# The longitudinal speed of sound of elemental crystals: locating a match

The task: find, among 9 elemental crystals, a crystal whose longitudinal speed of sound equals 4.76 km/s to within 0.09 km/s. PBE+D3 calculations in CP2K 2026.2 handle one candidate at a time.

We start from the volume per atom of the candidates, which earlier calculations provide and the following table shows.

```
candidate  structure  volume per atom (Å³)
Ge           diamond                23.741
Te            P3_221                33.428
Te            P3_121                33.383
Au               fcc                17.160
Al               fcc                16.040
As             Pm-3m                20.169
In            I4/mmm                26.698
Cu               fcc                11.462
Sn            I4/mmm                27.836
```

For elemental crystals, earlier results link a larger volume per atom mostly to a lower longitudinal speed of sound. We pick candidates with this in mind.

A first calculation for In yields 2.54 km/s. The value lies below the target, so the next candidate has a smaller volume per atom: Al at 16.040 Å³, giving 6.90 km/s. A straight line through the last two results places the target at a volume per atom of about 21.271 Å³. Among the remaining candidates, As comes nearest, with 20.169 Å³, and gives 4.71 km/s. The result satisfies the target 4.76 km/s, so the search ends here. It takes three runs.